Selection from crystals that contain oxygen by minimum direct gap

This search looked among 9 crystals that contain oxygen for one with a minimum direct gap of 4.3 eV, within 0.2 eV, calculating one candidate after another with HSEsol in VASP 6.6.1. The crystal structures had been relaxed with PBE+D3(BJ) beforehand.

For all candidates the mean atomic mass was known in advance:

\begin{tabular}{lrr}
\hline
candidate & structure & mean atomic mass (u) \\
\hline
MgI2O6 & P3 & 42 \\
Hg6Si2O7 & C2/m & 91 \\
VOF3 & P2\_1/c & 25 \\
Bi2Te2O & P4/nmm & 138 \\
VOF3 & P-42\_1m & 25 \\
Bi2S2O & P4/nmm & 100 \\
VOF3 & Pnc2 & 25 \\
NiO2 & P-3m1 & 30 \\
ScAlO3 & P3m1 & 24 \\
\hline
\end{tabular}

Earlier results for crystals that contain oxygen showed that those with a higher mean atomic mass mostly had a smaller minimum direct gap. This guided the choice of candidates.

The calculation for VOF3 (P-42_1m), taken first, gave 5.1 eV. The result was too high. Next came MgI2O6, with a higher mean atomic mass of 42 u, which gave 4.3 eV. Its result matched 4.3 eV within the tolerance, which made it the crystal looked for.